### Searching crystals of two elements for a target volume per atom

The question here is which of 12 crystals of two elements has a volume per atom of 10.81 Å³, within 1.00 Å³, with the volume per atom calculated for one candidate at a time at the revPBE+D4 level in VASP 6.6.1. The table below gives the mean atomic mass of each candidate, which is known beforehand.

```
candidate           mean atomic mass (u)
K2S (antifluorite)                 36.75
PbS (rock salt)                   119.63
ScF3 (ReO3 type)                   25.49
GaP (wurtzite)                     50.35
SiC (P6_3mc)                       20.05
CdTe (zinc blende)                120.00
GaF (zinc blende)                  44.36
BN (R3m)                           12.41
SnO2 (rutile)                      50.24
GaAs (zinc blende)                 72.32
GaN (wurtzite)                     41.87
PbF2 (fluorite)                    81.73
```

Earlier results for crystals of two elements show that those with a higher mean atomic mass mostly have a larger volume per atom, and this trend guided the choice of candidates. The search starts with GaP, for which the calculation gives 19.76 Å³. Too high a result leads next to BN, whose mean atomic mass of 12.41 u is lower, and the calculation gives 8.23 Å³. A straight line through the last two points indicates a mean atomic mass of about 20.90 u, and SiC, whose mean atomic mass of 20.05 u is the nearest among the rest, returns 10.16 Å³. This value matches the target of 10.81 Å³ within the tolerance, so this crystal is the one sought.